To find, among 12 crystals that contain tantalum, the one with an effective hole mass of 0.573 mₑ, within 0.060 mₑ, I calculated the candidates one by one using PBE in VASP 6.6.1.

Earlier calculations give the minimum direct gap for every candidate, and I have collected these in the following table.

| candidate | structure | minimum direct gap (eV) |
|---|---|---|
| Ta3SbO10 | Pmm2 | 1.549 |
| Sr2TaBiO6 | Pmm2 | 2.217 |
| LuTaO4 | I-4m2 | 3.012 |
| Ta2O5 | Cmmm | 2.796 |
| TaPb2BiO6 | Amm2 | 2.038 |
| TaAlO4 | Pbcn | 3.345 |
| YTaNbAlO8 | P2 | 3.518 |
| TaPbAsO6 | P312 | 1.486 |
| Ta2Zn2O7 | Fd-3m | 1.893 |
| Na2TaNbS6 | R3 | 1.037 |
| Ta2Pb4O9 | P-3m1 | 2.606 |
| Sr2TaInN4 | C2/m | 1.083 |

Earlier results for crystals that contain tantalum show that those with a larger minimum direct gap mostly have a larger effective hole mass, and I used this to guide the choice.

The search began with TaPb2BiO6, at 0.670 mₑ. This was too high, which called for a smaller minimum direct gap. I chose Ta2Zn2O7 at 1.893 eV, and the result was 1.271 mₑ. Contrary to the rule of thumb, Ta2Zn2O7 took the value further from the target, which shows that the minimum direct gap does not decide everything. The search went on nonetheless. Since the result was above the target, I moved to Sr2TaInN4, with a smaller minimum direct gap of 1.083 eV, and got 0.474 mₑ. Being too low, the result pointed to a crystal with a larger minimum direct gap. That was TaPbAsO6, at 1.486 eV, with a result of 0.615 mₑ. That makes this crystal the one being looked for, and the search stops here.